**How the shortest interatomic distance of ScAl3 (Cu3Au type) responds to pressure**

The aim is to find the pressure at which the shortest interatomic distance of ScAl3 (Cu3Au type) reaches 2.858 Å, within 0.005 Å. Calculations with PBEsol in the unnamed code answer this. The set of possible settings was limited to -2, -1, 0, 0.9, 2.1, 4.5, 9, 15, 22.5 and 30 GPa.

A first calculation at 0 GPa returns 2.879 Å. The value obtained so far is too high. Since pressure usually brings the atoms closer together, the search moves to 2.1 GPa. This run gives 2.858 Å. This is close enough to the target value of 2.858 Å. The search therefore ends.